**Determination of the biaxial strain in the plane normal to [111] at which C (diamond) attains a given pressure**

At what biaxial strain in the plane normal to [111] does the pressure of C (diamond) come to -2.8 GPa? A result within 1.0 GPa is accepted, and each run is made with PBE in the unnamed plane-wave code. The settings at which a calculation may be performed are restricted to -2.5, -2.08, -1.67, -0.83, -0.42, +0.42, +0.83, +1.25, +1.67, +2.08 and +2.5 %.

At -0.83 %, the calculation yields 7.1 GPa.
It is known that stretching a crystal lowers the pressure in it. With the current value too high, the setting is therefore moved to +0.42 %, and -3.4 GPa is obtained.
The result agrees with the target within the tolerance, so the search is stopped after two runs.